Crystals of four elements screened for a target minimum direct gap

Calculations with HSE06 (VASP) were run on one candidate after the other to find which of 17 crystals of four elements has a minimum direct gap of 3.62 eV, with a tolerance of 0.20 eV. The geometries used here come from an earlier relaxation with PBEsol. Each candidate's mean atomic mass, known before the search, is shown below.

```
candidate,structure,mean atomic mass (u)
Sc2InBiO6,Cm,51.0
GePbSeS,R3m,97.7
Ti2SnPb3O9,P4mm,65.3
HfTiPb2S6,Amm2,83.3
SrHf2PbO6,P4/mmm,74.8
CsNaNiF6,F-43m,36.5
Y2ScAlO6,P-6m2,34.6
Ti2SiPb3O9,P4/mmm,59.3
K2NaRhF6,Fm-3m,31.8
RbKPb2I6,P4/mmm,130.0
MgZnHgTe3,P3m1,112.2
Hf2GeSnO8,P2/m,56.4
Ca2TiSnO6,Fm-3m,34.3
Al3In2As4P,Imm2,64.1
GePb4TeSe4,R3m,134.5
HfTiPb2O6,Imm2,73.7
KLaTi2O6,P4/mmm,37.0
```

Earlier results for crystals of four elements show that those with a higher mean atomic mass mostly have a smaller minimum direct gap. This trend guided the choice of candidates. The first candidate is Y2ScAlO6, with a calculated minimum direct gap of 4.90 eV. As the value is above the target, Al3In2As4P is chosen next for its higher mean atomic mass of 64.1 u, and it gives 1.93 eV. Next, Sc2InBiO6 is chosen, since its mean atomic mass of 51.0 u lies nearest to 47.3 u, where a straight line through the last two results meets the target. It gives 3.89 eV. From a straight line through the two most recent results, the target corresponds to a mean atomic mass of roughly 52.8 u. The nearest remaining candidate, Hf2GeSnO8 (56.4 u), gives 3.71 eV. Because this result lies within the tolerance, this crystal is the one sought, identified after four runs.